This search covers 10 crystals that contain tantalum. The goal is a formation energy of −2.6044 eV/atom, within 0.1000 eV/atom. Candidates are calculated one at a time with rSCAN in VASP. The mean nearest-neighbour distance of each candidate was calculated earlier. The next table gives these values.

```
candidate          mean nearest-neighbour distance (Å)
TaNbCN (P3m1)                                   2.2245
Ta6AlSb (Pm-3)                                  2.6706
LaScTa2O8 (P2)                                  1.9785
ZrTi2TaSi8 (Pmm2)                               2.5144
LiTaNbAgO6 (R3)                                 1.9854
TaV (P-3m1)                                     2.6236
Ta2NbC3 (P-3m1)                                 2.2262
Ta2W3N5 (P-6m2)                                 2.1916
Ta2RuW (Heusler)                                2.7614
Ta2NbP3 (P-3m1)                                 2.5164
```

For crystals that contain tantalum, earlier results link two properties. A larger mean nearest-neighbour distance mostly comes with a higher formation energy. We pick candidates with this in mind.

We start with Ta2NbC3. The result is −0.7045 eV/atom.

We are above the target. Next is LiTaNbAgO6, with a smaller mean nearest-neighbour distance of 1.9854 Å. Its result is −2.4719 eV/atom.

Too high. We move to a smaller mean nearest-neighbour distance and choose LaScTa2O8 (1.9785 Å). The result is −3.5009 eV/atom.

Look at the range of mean nearest-neighbour distance that the search points to. It runs from 1.9785 Å to 1.9854 Å. This range follows from the results so far and from the rule that guided the search. None of the remaining candidates lies in it. Of all crystals tried in the three runs, LiTaNbAgO6 came nearest, at −2.4719 eV/atom. So the search ends without finding the wanted crystal.